A hunt through films that contain aluminium for a given electron affinity

Among 8 films that contain aluminium, we search for one with an electron affinity of 3.10 eV, within 0.05 eV, calculating each candidate in turn with optB88-vdW in VASP. Before these calculations, PBEsol relaxes the crystal structures.

Earlier work has calculated the band gap for all candidates. The table lists them.

| candidate | crystal structure | film | band gap (eV) |
|---|---|---|---|
| Al3B5Sb2N10(11-20) | – | 7 Å, Sb at the surface | 2.09 |
| Al2In3SbAs4(010) | Cm | 8.5 Å | 1.06 |
| Al3B5As2N10(11-20) | – | 7 Å, As at the surface | 2.16 |
| GaAlAs2(11-20) | R3m | 16.0 Å | 0.96 |
| Al2CO(11-20) | P-6m2 | 8.6 Å | 2.24 |
| AlGa2As3(010) | Imm2 | 18.1 Å | 0.89 |
| AlBN2(010) | Cm | 6.8 Å | 1.79 |
| GaAlN2(110) | P4/mmm | 16.6 Å | 0.79 |

The search draws on a trend in earlier results for films that contain aluminium. Those with a larger band gap mostly show a smaller electron affinity.

Al2In3SbAs4(010) goes first, with an electron affinity of 4.16 eV.

Too high. We turn to Al2CO(11-20), whose band gap is larger at 2.24 eV, and obtain 3.10 eV.

The result for Al2CO(11-20), 3.10 eV, meets the target, and the search ends after two runs.